### Target effective electron mass: a search through crystals of space group R3m

Task: find which of 9 crystals of space group R3m had an effective electron mass of 0.490 mₑ, within 0.010 mₑ. The effective electron mass was calculated with PBE in ABINIT, one candidate at a time. Before these runs, the structures had been relaxed using PBEsol. Values of band gap from earlier calculations, one per candidate:

```
candidate  band gap (eV)
RbLuAsI            1.994
ZrGe2N4            0.987
SiC                1.958
MnInF3             1.479
BaCaBr2F2          4.840
MgCdTe2            1.385
ZnSiN2             0.737
Al2AsP             1.376
GaAlP2             0.697
```

The next candidate was chosen using earlier results for crystals of space group R3m, in which a larger band gap mostly came with a larger effective electron mass. A first calculation on RbLuAsI gave an effective electron mass of 0.711 mₑ. Since the value was too high, the next candidate needed a smaller band gap. GaAlP2, at 0.697 eV, was run and gave 0.264 mₑ. Fitting a straight line to the last two results pointed to a band gap of about 1.353 eV. Next was Al2AsP, with 1.376 eV, the nearest available. Result: 0.321 mₑ. Since the value was too low, the next candidate needed a larger band gap. SiC, at 1.958 eV, was run and gave 0.350 mₑ. Stopped the search after four runs. The results and the search rule placed the band gap of the wanted crystal between 1.958 eV and 1.994 eV. No remaining candidate had a band gap in that range. The closest was SiC, with 0.350 mₑ.